At which volume per atom does Sb (Pm-3m) have a pressure of 1.4 GPa, to within 0.4 GPa? Calculations with BLYP in the unnamed code are used to answer this. We can run the calculations at 28.543, 29.84, 31.138, 31.554, 32.435 and 36.327 Å³, and at no other settings.

At 29.84 Å³, the first result is 5.1 GPa. At present the value is too high. Physics tells us that a smaller volume means a higher pressure, so 32.435 Å³ comes next. Its result is 0.0 GPa. Following a linear estimate from the last two results, the target lies near 31.72 Å³, so the next run is at 31.554 Å³. It gives 1.6 GPa. The search is complete after three runs, since the value meets the tolerance.